## Crystals of space group P2/m that contain oxygen: screening for a given maximum atomic spin moment

Goal: find which of 9 crystals of space group P2/m that contain oxygen comes to a maximum atomic spin moment of 5.09 μB, within 0.10 μB. I ran PBEsol in the unnamed plane-wave code, one candidate after another.

From earlier calculations I have the mean nearest-neighbour distance for every candidate:

| candidate | mean nearest-neighbour distance (Å) |
|---|---|
| MgCo3O4 | 2.06 |
| Li2FeCoO4 | 1.98 |
| TiV3O8 | 1.90 |
| MnNi3O4 | 2.08 |
| MgCoPt2O4 | 1.91 |
| PrSmO3 | 2.31 |
| HfVW2O8 | 1.97 |
| HfTiW2O8 | 1.98 |
| HfTiMo2O8 | 1.99 |

I chose the next candidate using a trend from earlier results for crystals of space group P2/m that contain oxygen: where the mean nearest-neighbour distance is larger, the maximum atomic spin moment is mostly larger as well. I began with Li2FeCoO4 and got 3.55 μB. Below the target, so I went to a larger mean nearest-neighbour distance. MnNi3O4 (2.08 Å) gives 3.69 μB. Since the result is below the target, I picked PrSmO3, with a larger mean nearest-neighbour distance of 2.31 Å. Its result is 5.10 μB. That is close enough to 5.09 μB, so the search ends with this crystal.